Using r2SCAN in GPAW 26.7.0, I searched for the pressure at which the calculated band gap of Na2PdC2 (P-3m1) equals 0.96 eV to within 0.02 eV. Calculations can be carried out only at the following settings: 0, 2.5, 5 and 10 GPa.

I began at 0 GPa and obtained 1.00 eV.
Starting from an extreme setting gave a value that was too high. With every remaining setting on one side, 2.5 GPa was tried next, and the result was 0.96 eV.
With this value inside the tolerance, I stopped the search after two runs in total.